9 crystals of space group P2 that contain oxygen are candidates. Goal: effective electron mass 0.65 mₑ within 0.07 mₑ. The effective electron mass of each is computed in turn with r2SCAN in VASP 6.6.1. The calculations use structures relaxed earlier with PBE.

Earlier calculations give the following values of band gap for the candidates.

| candidate | band gap (eV) |
|---|---|
| Sc2TaNbO8 | 4.06 |
| Zr3HfO8 | 4.80 |
| HfSiGeSnO8 | 2.95 |
| ZrSiGeO6 | 4.95 |
| SiGePbO6 | 1.91 |
| SnSiO4 | 3.20 |
| Zr2TiSi3O12 | 4.65 |
| SiGe2SnO8 | 2.48 |
| SiGeSnO6 | 3.36 |

For crystals of space group P2 that contain oxygen, earlier results indicate that band gaps and effective electron masses mostly rise together. Candidates are chosen accordingly. Candidate 1, ZrSiGeO6: effective electron mass 0.76 mₑ. A candidate with a smaller band gap should bring the value down. The next one is Zr2TiSi3O12, whose band gap is 4.65 eV, and it gives 2.40 mₑ. Against the rule of thumb, Zr2TiSi3O12 lies further from the target. So band gap does not decide alone. The search goes on. A candidate with a smaller band gap should bring the value down. The next one is SiGePbO6, whose band gap is 1.91 eV, and it gives 0.66 mₑ. This crystal satisfies the search for 0.65 mₑ. Total: three runs.